For HgS (zinc blende), the share of Hg replaced by Cd is sought at which its mean nearest-neighbour distance comes to 2.5367 Å, within 0.0010 Å, by means of PBEsol calculations performed with VASP. Calculations are available only at 0, 25, 50, 75 and 100 %, so the answer can be given only in terms of these settings.

The search begins at 0 %, where the calculation yields 2.5500 Å. With the first run at one end of the range producing a value that was too high, only settings lying on one side were left to examine. Of these, 25 % came next, and the result was 2.5371 Å. Since this agrees with the target of 2.5367 Å within the tolerance, no further runs are needed.